# Screening of crystals that contain tungsten for a prescribed density

The search covers 9 crystals that contain tungsten, with a target density of 18.508 g/cm³ and a tolerance of 0.500 g/cm³. Calculations are made with LDA in the unnamed code, one candidate at a time. Known values of the mean atomic mass for all candidates are as follows.

| candidate | structure | mean atomic mass (u) |
|---|---|---|
| Hf3W3Mo2N8 | Pm | 87 |
| Ta2W | P-3m1 | 182 |
| Al10WMo | P312 | 46 |
| Nb2PtIrW4 | Pm | 164 |
| WSiGe | Cmme | 95 |
| NbWCN | Cm | 76 |
| Ca2WMoO8 | I-4 | 41 |
| ZrWS4 | P-6m2 | 67 |
| CoPt2W2Si4 | P3m1 | 103 |

Among crystals that contain tungsten, a higher mean atomic mass has mostly been found together with a higher density in earlier calculations, and the search is guided accordingly.

A density of 5.911 g/cm³ is obtained for ZrWS4, the first candidate. This is too low, so a crystal with a higher mean atomic mass is taken next: Ta2W, with 182 u. It gives 18.320 g/cm³. This matches 18.508 g/cm³ within the tolerance, so the search is concluded with this crystal.